For W3Mo5N8 (P3m1), the question is which pressure gives a mean nearest-neighbour distance of 2.151 Å within 0.001 Å. Each run is a MACE-MPA-0 calculation in MACE 0.3.16. The answer is limited to the computed settings, which are 0, 2, 4 and 6 GPa.

The search begins at 0 GPa with a result of 2.160 Å. The current result is too high, and pressure usually brings the atoms closer together. The search therefore moves to 4 GPa. This gives 2.154 Å. Drawing a straight line through the last two runs puts the target near 6.0 GPa. The closest available setting is 6 GPa, which gives 2.151 Å. The result lies within the tolerance, and the search stops here.